# Matching a required minimum direct gap among crystals of three elements

Goal: a minimum direct gap of 5.6 eV, within 0.2 eV, among 9 crystals of three elements. Candidates are run singly with HSEsol in VASP. The calculations used structures previously relaxed with rVV10.

The candidates, with their known mean atomic mass:

```json
[
  {"candidate": "H3CI", "structure": "P2_1/c", "mean atomic mass (u)": 28.4},
  {"candidate": "GeBi2Te4", "structure": "R-3m", "mean atomic mass (u)": 143.0},
  {"candidate": "W2Te3Se", "structure": "P3m1", "mean atomic mass (u)": 138.2},
  {"candidate": "W3MoSe8", "structure": "P-6m2", "mean atomic mass (u)": 106.6},
  {"candidate": "WMoTe4", "structure": "P-6m2", "mean atomic mass (u)": 131.7},
  {"candidate": "H3CBr", "structure": "P2_1/c", "mean atomic mass (u)": 19.0},
  {"candidate": "H3CCl", "structure": "P2_1/c", "mean atomic mass (u)": 10.1},
  {"candidate": "SnSb2Te4", "structure": "R-3m", "mean atomic mass (u)": 124.7},
  {"candidate": "Ge2As2Te5", "structure": "P-3m1", "mean atomic mass (u)": 103.7}
]
```

For crystals of three elements, earlier results link a higher mean atomic mass to a smaller minimum direct gap in most cases. This trend guides which candidate comes next. First run: W2Te3Se, giving 1.2 eV. The value is too low. H3CBr, whose mean atomic mass is lower at 19.0 u, gives 5.6 eV. The target is met within the tolerance, and this crystal ends the search.